The runs below search for the pressure that gives ScAlO3 (R3c) a density of 4.042 g/cm³, allowing 0.005 g/cm³ either way. They were done with rigid-ion Morse in LAMMPS. The data set contains runs for 0, 2, 4 and 6 GPa, and for no other settings.

Starting at 0 GPa, the calculation gives 3.967 g/cm³.

The value so far is too low. Since pressure raises the density, the next run uses 4 GPa, which gives 4.040 g/cm³.

That lies close enough to the target of 4.042 g/cm³, so no further runs are needed.